Adjusting biaxial strain in the (0001) plane to reach a chosen volume per atom in ZrHfMo4N6 (R3)

Goal: a volume per atom of 10.61 Å³ (tolerance 0.03 Å³) for ZrHfMo4N6 (R3), by adjusting the biaxial strain in the (0001) plane. Method: PBE in VASP. Only the settings -1.6, -0.8, 0, +0.8 and +1.6 % are open to me for calculations.

Starting point: 0 %, result 10.75 Å³. The value so far is too high. Since stretching a crystal usually gives it more volume, I moved to −0.8 %, which gave 10.62 Å³. The result lies within the tolerance of the target, so no further runs are needed.